## NbInO4 (Cmmm): tuning the density through the biaxial strain in the (010) plane

For NbInO4 (Cmmm), the density depends on the biaxial strain in the (010) plane. The aim is a density of 5.720 g/cm³, within 0.010 g/cm³. We calculate it with PET-OMat-S in UPET. The choice of setting is limited. A run can be made at 0, +1.2, +2.4 and +3.6 % only.

The search starts at 0 %, which gives 5.815 g/cm³. So far the result is too high. It is known that stretching a crystal usually lowers its density. The search therefore moves to +2.4 %. The value there is 5.625 g/cm³.

On a linear estimate, the target lies at about +1.2 %. The nearest setting we can use is +1.2 %. There the value is 5.718 g/cm³. The result is close enough to 5.720 g/cm³. The search is complete after three runs.